For Cd2SnO4 (Pbam), find the pressure at which the band gap comes to 0.55 eV within 0.01 eV. Each run is a calculation with PBEsol in the unnamed plane-wave code. Runs can be done only at -2, -1, 0, 0.3, 0.7, 1.5, 3, 5 and 7.5 GPa.

To begin, 0 GPa is tried, giving 0.48 eV. Since the value is too low and a single run gives no direction, a second run follows at 0.7 GPa, with 0.50 eV. Next comes 3 GPa, the available setting nearest to 2.45 GPa, where a straight line through the last two runs reaches the target. It gives 0.55 eV. Here the result meets the target of 0.55 eV within the tolerance, and the search is finished.

The table below collects every run from the steps above, in the order they were carried out.

```
pressure (GPa)  band gap (eV)
0                        0.48
0.7                      0.50
3                        0.55
```